Among 11 crystals of space group Pm that contain nitrogen, a crystal with a band gap of 1.91 eV (tolerance 0.09 eV) is sought. Candidates are calculated one after the other with PBEsol using the unnamed plane-wave code.

In the following table, the volume per atom known from earlier calculations is shown for each candidate.

```
candidate	volume per atom (Å³)
YScAlGaN4	13.133
Nb3Al3N8	13.249
Ga6In2As5N3	18.778
YScAl2In2N6	11.235
YAl2GaN4	12.377
Cu2SeC2SN2	17.821
Si3Ge3N8	11.391
AlGa2BAs2N2	14.540
SiGe4SnN8	12.580
AlGa2N3	11.072
ZrHfSi4N8	12.232
```

For crystals of space group Pm that contain nitrogen, a smaller band gap has mostly been found together with a larger volume per atom in earlier results, and candidates are chosen on this basis.

A first calculation is made for Nb3Al3N8, giving 1.03 eV. Since the result is too low, a smaller volume per atom is required. The candidate AlGa2N3 (11.072 Å³) gives 2.34 eV. A straight line through the last two results puts the target at a volume per atom of about 11.787 Å³. Of the candidates left, Si3Ge3N8 comes nearest, at 11.391 Å³. It gives 3.23 eV. The result for Si3Ge3N8 moved away from the target, contrary to the rule of thumb, so the volume per atom is evidently not the only factor. The search is continued. Since the result is too high, a larger volume per atom is required. The candidate YScAlGaN4 (13.133 Å³) gives 1.78 eV. A straight line through the last two results puts the target at a volume per atom of about 12.977 Å³. Of the remaining candidates, SiGe4SnN8 comes nearest (12.580 Å³) and gives 1.87 eV. The target, 1.91 eV, is met by this crystal, which is therefore the one sought.